Among 12 films with (11-20) faces that contain nickel, the task is to identify a crystal whose surface energy equals 1.44 J/m² within 0.06 J/m². Each candidate in turn is calculated with EAM in LAMMPS 22 Jul 2025. The mean nearest-neighbour distance of each candidate, known from earlier calculations, is listed in the table below.

```
candidate,crystal structure,film,mean nearest-neighbour distance (Å)
Ni6Pt(11-20),R-3m,3.8 Å,2.472
NiCu(11-20),R-3m,8.6 Å,2.489
Al2Ni(11-20),P-3m1,8.3 Å,2.462
AlCoNi(11-20),P3m1,5.2 Å,2.451
Al3Ni(11-20),R-3m,8.4 Å,2.541
Ni2Cu5(11-20),R-3m,5.1 Å,2.496
NiAg(11-20),WC type,8.2 Å,2.541
Al5Ni2(11-20),R-3m,4.2 Å,2.535
Al4NiCu2(11-20),R3m,4.1 Å,2.581
Fe3CoNiPt(11-20),P3m1,6.0 Å,2.416
Al7Ni(11-20),P-6m2,5.7 Å,2.651
Al3Ni2(11-20),P-3m1,6.0 Å,2.420
```

Earlier results suggest a useful rule for films with (11-20) faces that contain nickel: where the mean nearest-neighbour distance is larger, the surface energy is mostly lower. The search followed this rule in choosing candidates.

For Al3Ni(11-20), the first candidate, the surface energy is 1.28 J/m². With the result too low, Al5Ni2(11-20) is chosen next for its smaller mean nearest-neighbour distance of 2.535 Å. It gives 1.43 J/m². This crystal therefore meets the target of 1.44 J/m², and no further candidates need to be examined.